The question is which of 10 crystals of space group P-62m has a maximum zone-centre phonon frequency without LO shift of 208.17 cm⁻¹, to within 9.00 cm⁻¹. We answer it with PET-OMat-S calculations in UPET 0.3.1, one candidate at a time. Earlier calculations report the mean nearest-neighbour distance of all candidates, and the table below summarises these values.

| candidate | mean nearest-neighbour distance (Å) |
|---|---|
| NbRuB | 2.368 |
| MnFeBi | 2.705 |
| GaPt2 | 2.656 |
| Mn3Ni3AsP2 | 2.306 |
| CrFeNi2P2 | 2.252 |
| SrLiP | 2.897 |
| ZrHfAl2Fe2 | 2.566 |
| CrFePd2P2 | 2.406 |
| CrFePt2P2 | 2.318 |
| Hf6Ga2Mo | 2.819 |

In earlier results for crystals of space group P-62m, the maximum zone-centre phonon frequency without LO shift is mostly lower where the mean nearest-neighbour distance is larger. This guides which candidate we examine next.

For Mn3Ni3AsP2, the first candidate, we obtain a maximum zone-centre phonon frequency without LO shift of 382.63 cm⁻¹. This is too high, so we turn to a crystal with a larger mean nearest-neighbour distance: GaPt2, with 2.656 Å, gives 206.62 cm⁻¹. This crystal therefore matches the target of 208.17 cm⁻¹, and the search stops after two runs.